The aim is to locate the biaxial strain in the (110) plane for which BaCaTi2O6 (P4/mmm) has a volume per atom of 12.325 Å³, accurate to 0.040 Å³, and LAMMPS 22 Jul 2025 calculations at the rigid-ion Morse level serve this purpose. Calculations are available only at -2.4, -1.2, 0, +1.2 and +2.4 %, so the answer has to be drawn from these settings.

A calculation at −1.2 % provides the starting value of 11.910 Å³. The result so far was too low, and since stretching a crystal usually gives it more volume, the next run used 0 %, which gave 12.113 Å³. On a linear estimate the target lies at about +1.3 %, and at +1.2 %, the nearest setting available, one obtains 12.321 Å³. Since this meets the target of 12.325 Å³ within the tolerance, the search ended here, having required three runs in all.